Selecting from crystals that contain silver by bulk modulus

Which of 13 crystals that contain silver has a bulk modulus of 99.0 GPa? A deviation of up to 4.0 GPa is accepted. The bulk modulus is computed with r2SCAN in the unnamed code, for one crystal after another.

Earlier calculations provide the starting data. The table lists the formation energy for each candidate.

| candidate | formation energy (eV/atom) |
|---|---|
| LaAg3B2 (P6/mmm) | 0.4273 |
| Zn2AlAgTe4 (I-42m) | -0.4970 |
| Ag8Sn (I4/mmm) | 0.0150 |
| LiAgCl2 (Pmn2_1) | -1.3327 |
| Li3Ag5O4 (C2/m) | -0.7821 |
| TiAgPtRu (F-43m) | -0.2433 |
| CuAgSb2 (P-3m1) | 0.0824 |
| Ag3Br2Cl (P-3m1) | -0.5770 |
| In3Ag3Te5Se (Cm) | -0.2886 |
| Ag4Br3Cl (P-43m) | -0.5338 |
| BaZrAg2Te4 (Cmm2) | -0.8820 |
| ThAg2 (P6/mmm) | -0.1624 |
| AlCu2AgTe4 (I-42m) | -0.2233 |

The choice of candidates is guided by earlier results for crystals that contain silver. In these, the bulk modulus is mostly higher when the formation energy is higher.

Candidate one is Ag4Br3Cl. It yields 32.8 GPa. Since the value is too low, the next crystal needs a higher formation energy. Ag8Sn has a formation energy of 0.0150 eV/atom. Its calculated value is 96.4 GPa. This crystal meets the tolerance. The search among candidates is complete.